### Progress on adjusting pressure to bring the density of InBi3S6 (R3m) to a target value

For InBi3S6 (R3m), the task is to tune the pressure until the density is 6.60 g/cm³, within 0.01 g/cm³. Each setting is calculated with LDA in SIESTA. We can run the calculation at 0, 0.5, 1 and 1.5 GPa, but not at settings between these values.

Our first calculation was done at 0 GPa. It gives 6.54 g/cm³.

Our current value was too low. Physics helps here: pressure raises the density. That fixes the side of the next setting, 1 GPa, and the run there gave 6.67 g/cm³.

The last two runs define a straight line that crosses the target at about 0.46 GPa. At 0.5 GPa, the closest setting we can use, the result is 6.60 g/cm³.

This result is inside the tolerance, so the search is complete.